Biaxial strain in the (001) plane as a handle on the volume per atom of Ba2TiSnO6 (P4/mmm)

For Ba2TiSnO6 (P4/mmm), we want the biaxial strain in the (001) plane that gives a volume per atom of 13.207 Å³ within 0.030 Å³. Calculations with rigid-ion Morse in LAMMPS 22 Jul 2025 settle this. The set of possible settings is limited to -3, -2, -1 and 0 %.

We start at 0 % and obtain 13.441 Å³.

The current result is too high. We know that stretching a crystal usually gives it more volume, so we move to -1 %, and the value there is 13.296 Å³.

A straight line through the last two runs reaches the target at about -1.6 %. The nearest available setting is -2 %, which gives 13.157 Å³.

The target of 13.207 Å³ lies between the results for -2 % and -1 %, which are neighbours among the available settings. Neither is within the tolerance, so the search ends without a match. -2 % comes closest, at 13.157 Å³, and linear interpolation puts the target near -1.6 %.

The runs described above are listed here in the sequence in which they were done.

```
strain (%)	volume per atom (Å³)
0	13.441
-1	13.296
-2	13.157
```